## Which strain along [0001] under uniaxial stress brings the band gap of Zn5CdS6 (R3m) to a set value?

At which strain along [0001] under uniaxial stress does the band gap of Zn5CdS6 (R3m) reach 2.59 eV, within 0.01 eV? You answer this with LAK calculations in VASP 6.6.1. Before these calculations, another method, PBEsol, relaxed the structures. For this task, you pick your runs from -1, 0, +1 and +2 % and from nothing else.

A first calculation at 0 % gives 2.66 eV.

That is too high, and one run does not show which way to go, so the second run uses +1 %. It gives 2.59 eV. With this result the search is complete.